**Screening sheets that contain sulfur for a prescribed minimum direct gap**

A crystal with a minimum direct gap of 2.426 eV, within 0.050 eV, is sought among 14 sheets that contain sulfur. One candidate at a time is calculated with r2SCAN+D3(BJ) in VASP.

For each candidate, the mean nearest-neighbour distance has been calculated before. These values are summarised in the table that follows.

| candidate | form | mean nearest-neighbour distance (Å) |
|---|---|---|
| MoS2 | 2 layers | 2.40 |
| Hf4TiSnS12 | 2 layers | 2.50 |
| GaInS2 | parallel, S over a hollow | 2.43 |
| CdSnS2 | single layer | 2.54 |
| SnSeS | turned 180°, Se over S | 2.63 |
| Hf2TeSe2S | 2 layers | 2.63 |
| Ga3In3Se4S2 | 2 layers | 2.47 |
| SiS2 | 2 layers | 2.15 |
| WMoTe2S2 | 2 layers | 2.51 |
| InSbTe2S | single layer | 2.85 |
| InSbS | 2 layers | 2.62 |
| Mo4Se7S | single layer | 2.48 |
| SnS2 | 5 layers | 2.57 |
| W3MoS8 | 2 layers | 2.40 |

We rely on a trend found in earlier results for sheets that contain sulfur. A larger mean nearest-neighbour distance there mostly comes with a smaller minimum direct gap. This trend informs which candidate to try. Candidate 1 is SnSeS. Its minimum direct gap is 1.417 eV. Too low a result calls for a smaller mean nearest-neighbour distance. The candidate W3MoS8, at 2.40 Å, gives 1.837 eV. The value lies below the target. The next choice is SiS2, with a smaller mean nearest-neighbour distance of 2.15 Å. It gives 2.443 eV. The target is met by SiS2, at 2.443 eV. In total, three runs were made.